Task: pick out, from 10 crystals of four elements, one with a Young's modulus of 356.70 GPa (within 10.00 GPa). The Young's modulus comes from PET-OMAD-S runs in UPET 0.3.1, one crystal per run. We start from known values. Earlier calculations give the mean nearest-neighbour distance listed here for each candidate.

\begin{tabular}{lrr}
\hline
candidate & structure & mean nearest-neighbour distance (Å) \\
\hline
Cd8Te6SeS & F-43m & 2.6839 \\
In3BAs2P2 & R3m & 2.3556 \\
TiTa4NbC6 & Cm & 2.1870 \\
Zr3Ti2VC6 & C2/m & 2.1862 \\
InTlAg2I4 & I422 & 3.0085 \\
LuYPt2Sb2 & P-4m2 & 2.8069 \\
Zr2HfNbN4 & Cmmm & 2.2348 \\
Mg2ZnGeS4 & P4mm & 2.5583 \\
SrHf2W2S6 & P4/mmm & 2.5036 \\
In2CuAsTe2 & I-4m2 & 2.6027 \\
\hline
\end{tabular}

Earlier work on crystals of four elements helps here. In those crystals, the Young's modulus mostly falls as the mean nearest-neighbour distance rises. So we pick candidates accordingly. Our first choice is InTlAg2I4. The calculation gives 20.79 GPa. A smaller mean nearest-neighbour distance should bring the value up. So we try In3BAs2P2, at 2.3556 Å. The result is 73.49 GPa. The value falls short. We choose Zr3Ti2VC6 next, since its mean nearest-neighbour distance, 2.1862 Å, is smaller. It gives 400.96 GPa. A straight line through the last two results puts the target at a mean nearest-neighbour distance of about 2.2091 Å. Of the candidates left, TiTa4NbC6 comes nearest, at 2.1870 Å, and it gave 398.22 GPa. A larger mean nearest-neighbour distance should bring the value down. So we try Zr2HfNbN4, at 2.2348 Å. The result is 358.07 GPa. This crystal meets the target of 356.70 GPa. The search is complete.